Which of 9 crystals that contain selenium has an effective hole mass within 0.009 mₑ of 0.438 mₑ? Candidates are calculated one by one with HSE06 in the unnamed plane-wave code. Earlier calculations provide the minimum direct gap of all candidates. They are collected in the table below.

```
candidate      structure  minimum direct gap (eV)
Zn3Be2SeS4         I-4m2                     3.87
In3AgAs2Se2        P-4m2                     0.48
LiInSeS       I2_12_12_1                     2.93
Sb2SeO2           I4/mmm                     1.58
Zn3HgSe4              Cm                     1.46
MgSe         zinc blende                     3.60
Mg2SiGeSe6            R3                     1.30
BeSe           NiAs type                     3.30
ZnBiAsSe             R3m                     0.63
```

For crystals that contain selenium, earlier results link a larger minimum direct gap with a larger effective hole mass in most cases. Candidates are picked on that basis.

The search starts with BeSe, which gives 0.373 mₑ. The value falls short of the target, so the search moves to a larger minimum direct gap. Zn3Be2SeS4, at 3.87 eV, gives 0.439 mₑ. This is within the tolerance. The search ends after two runs with this crystal.